The search covers 9 crystals that contain oxygen and stops at one whose density is 6.349 g/cm³, within 0.090 g/cm³. Calculations use PET-MAD-S 1.6 in UPET, one candidate per run. For all candidates, the mean atomic mass is known beforehand:

| candidate | mean atomic mass (u) |
|---|---|
| Lu2Si2O7 (C2/m) | 47 |
| Sr2ZrHfO6 (Amm2) | 54 |
| SrTiO3 (P4mm) | 37 |
| ZrW3O8 (P1) | 64 |
| TiCrRu2O8 (P2/m) | 36 |
| KNbO3 (cubic perovskite) | 36 |
| MoS2O9 (P4/mmm) | 25 |
| ZrNbO4 (R-3m) | 41 |
| CsRbW4O12 (F-43m) | 64 |

Among crystals that contain oxygen, a higher mean atomic mass mostly goes with a higher density, according to earlier results. This guides the choice of candidates. For MoS2O9, the first candidate, the result is 3.797 g/cm³. Since the value is below the target, a crystal with a higher mean atomic mass is chosen next. This is Lu2Si2O7, at 47 u, and it gives 6.256 g/cm³. To raise the result, the search moves to a higher mean atomic mass, choosing Sr2ZrHfO6 (54 u). Its result is 6.355 g/cm³. The value meets the target 6.349 g/cm³ within the tolerance, so this crystal is the result of the search.